The question is which of the 13 films that contain fluorine reaches an electron affinity of 3.290 eV within 0.200 eV. Each candidate gets its own calculation with PBEsol in GPAW.

For each candidate, the band gap is already known from earlier calculations. The values follow.

| candidate | crystal structure | film | band gap (eV) |
|---|---|---|---|
| NaZnF3(001) | Pnma | 10.8 Å | 3.70 |
| LuF3(10-10) | P-3m1 | 6.7 Å | 6.57 |
| CaHfO2F2(11-20) | R3m | 3.7 Å | 4.32 |
| Na4H3F(110) | P4/mmm | 7.1 Å | 3.47 |
| BiF3(010) | Pnma | 10.8 Å | 4.56 |
| ZnF2(001) | – | 8 Å, Zn at the surface | 3.45 |
| Si4F(111) | – | 13 Å, H-capped, F at the surface | 0.69 |
| KGaF4(100) | I-4m2 | 14.9 Å | 4.68 |
| MgCdF4(100) | Cmmm | 3.5 Å | 2.95 |
| CrF3(10-10) | R-3c | 7.1 Å | 0.38 |
| CsRbSnF6(11-20) | P3m1 | 9.3 Å | 5.10 |
| NaBF4(001) | Cmcm | 3.4 Å | 7.46 |
| Cs2InAgF6(110) | Fm-3m | 6.4 Å | 2.50 |

For films that contain fluorine, earlier results link band gap and electron affinity. A larger band gap usually comes with a smaller electron affinity. The next candidate is chosen on this basis. MgCdF4(100) goes first and gives 3.980 eV. The value is too high. So the next pick is NaZnF3(001), whose band gap is larger, at 3.70 eV. It gives 3.524 eV. Joining the last two results with a straight line gives a target band gap of about 4.08 eV. Next is CaHfO2F2(11-20), the closest left at 4.32 eV. It gives 1.548 eV. The search ends without a match. The results so far and the rule behind the search put the wanted band gap between 3.70 eV and 4.32 eV. No untried candidate falls in that range. The closest result was for NaZnF3(001), at 3.524 eV.